Finding the share of S replaced by P that gives YS (rock salt) a chosen mean nearest-neighbour distance

Here the share of S replaced by P serves as the setting to be tuned. The goal is a mean nearest-neighbour distance of 2.703 Å for YS (rock salt), within 0.004 Å, as calculated with LDA in GPAW. Only the settings 0, 25, 50, 75 and 100 % are accessible in the calculations.

Starting at 50 %, the calculation returns 2.738 Å.

The result lies above the target. To find the direction, a second run follows at 0 %, giving 2.705 Å.

The result meets the target of 2.703 Å within the tolerance. No further run is needed, and the search ends after two runs.